Reaching a set strain normal to the plane in BN (wurtzite) by adjusting the biaxial strain in the (11-20) plane

Which biaxial strain in the (11-20) plane brings the strain normal to the plane of BN (wurtzite) to −0.270 %, give or take 0.030 %? The answer comes from PET-OMat-S calculations in UPET 0.3.1. No values are stored for settings other than -1.6, -0.8, +0.8 and +1.6 %.

At +0.8 %, the starting run gives −0.133 %. So far the result is too high, and a crystal that is stretched in a plane usually gets thinner across it. This points to +1.6 % as the next setting. It gives −0.265 %. This is within the tolerance, so the search ends here.